I ask at which pressure the minimum direct gap of MgZnSeS (P3m1) reaches 2.88 eV, within 0.01 eV, and answer this with HSE06@PBE calculations in GPAW. Before these calculations, I relaxed the crystal structures with a different method, PBEsol. Only the settings 0, 1.5, 3 and 6 GPa could be computed, so the answer has to be chosen from among them.

The initial run at 1.5 GPa gives a value of 2.81 eV. Since the result is too low and one run does not indicate the direction, I add a run at 3 GPa, which gives 2.88 eV. This matches the target of 2.88 eV within the tolerance, so I stopped the search after two runs.